**A target formation energy sought within crystals of space group C2/m**

The aim is to identify, among 14 crystals of space group C2/m, one whose formation energy equals -1.89 eV/atom within 0.10 eV/atom. Each candidate is calculated separately in the unnamed code using r2SCAN. The mean atomic mass of each candidate is already known and is listed below.

| candidate | mean atomic mass (u) |
|---|---|
| Ta2Nb3P5 | 79.55 |
| Nb2S5 | 49.44 |
| Sc2O3 | 27.58 |
| HfTi5N6 | 41.82 |
| Ta2Nb3As5 | 101.52 |
| HfTi3N4 | 47.26 |
| Ta2Nb3N5 | 71.07 |
| Ba2LaTaO6 | 69.05 |
| Ta2S5 | 74.60 |
| CdSn5S6 | 74.86 |
| Al2Ga2SiO8 | 26.88 |
| Pd3PtSi8 | 61.59 |
| Sr4RhSbO8 | 50.22 |
| Sc3Ga4InO12 | 36.03 |

The search is guided by earlier results for crystals of space group C2/m: in these, a higher mean atomic mass is mostly accompanied by a higher formation energy. Calculated first, Ta2Nb3P5 gives a formation energy of -0.64 eV/atom. Too high, so Pd3PtSi8 is tried next, with a lower mean atomic mass of 61.59 u. Its result is -0.24 eV/atom. The calculation for Pd3PtSi8 does not follow the rule of thumb, as the result moves away from the target. Other factors besides the mean atomic mass therefore play a part, and further candidates are examined. With the value too high, Sc3Ga4InO12 is chosen next for its lower mean atomic mass of 36.03 u. The calculation returns -2.71 eV/atom. Linear estimation from the two latest results points to a mean atomic mass near 44.52 u. The remaining candidate closest to this is HfTi5N6 (41.82 u), for which the result is -1.93 eV/atom. With this result inside the tolerance, the crystal sought has been found after four runs.